SCAN calculations in GPAW are used to identify, among 14 crystals of two elements, a crystal whose minimum direct gap equals 6.6 eV within 0.2 eV. One candidate is calculated at a time. The geometries used here were obtained from an earlier relaxation with PBEsol.

The table below lists the previously known mean atomic mass of each candidate.

| candidate | mean atomic mass (u) |
|---|---|
| SnO2 (P6_322) | 50.24 |
| CO2 (P6_322) | 14.67 |
| AlP (zinc blende) | 28.98 |
| SiO2 (P3_121) | 20.03 |
| Ga3Fe (P4_2/mnm) | 66.25 |
| SiO2 (P6_322) | 20.03 |
| BN (wurtzite) | 12.41 |
| ZrO2 (P4_2/nmc) | 41.07 |
| TiO2 (P4_2/nmc) | 26.62 |
| SiGe (R-3m) | 50.36 |
| Ge3N4 (P6_3/m) | 39.13 |
| Si3N4 (I-43d) | 20.04 |
| GeO2 (P6_322) | 34.88 |
| GeO2 (P6_222) | 34.88 |

The choice of candidates is guided by earlier results for crystals of two elements, in which those with a higher mean atomic mass mostly show a smaller minimum direct gap.

The search begins with SiO2 (P6_322), for which a minimum direct gap of 6.2 eV is calculated.

As the result is too low, CO2 is calculated next, its mean atomic mass of 14.67 u being lower. It yields 6.5 eV.

This crystal is therefore the one sought, and the search was ended after two runs.